# Searching crystals that contain oxygen for a given mean nearest-neighbour distance

Among 11 crystals that contain oxygen, I looked for one with a mean nearest-neighbour distance of 2.349 Å, within 0.010 Å, calculating one at a time with SevenNet-l3i5 in SevenNet.

For guidance I had the mean atomic mass of all candidates already, as in this table.

```
candidate           mean atomic mass (u)
Ba4PtO6 (R-3c)                     76.40
BaZr2PbO6 (Pmm2)                   62.30
Sr2In2O5 (Ima2)                    53.88
MgCu3O4 (Pm)                       34.87
La2TiSnO6 (R-3)                    54.04
Ta2AgHO6 (R3)                      56.68
La2HfNiO6 (P4/mmm)                 61.10
TaBrO2 (P4/mmm)                    73.21
Zr2HfTiO8 (Pmm2)                   44.73
ZrTiPb2O6 (Fm-3m)                  64.95
AlGaBi2O6 (R3)                     61.07
```

To choose, I relied on what earlier results show for crystals that contain oxygen: where the mean atomic mass is higher, the mean nearest-neighbour distance is mostly larger too.

Starting with Zr2HfTiO8, I got a mean nearest-neighbour distance of 2.040 Å. The value was below the target. Going to a higher mean atomic mass meant TaBrO2, at 73.21 u, which gave 2.128 Å. With the result too low, Ba4PtO6 came next because of its higher mean atomic mass (76.40 u). It gave 2.346 Å. The target is met by Ba4PtO6, with 2.346 Å, and the search needed three runs.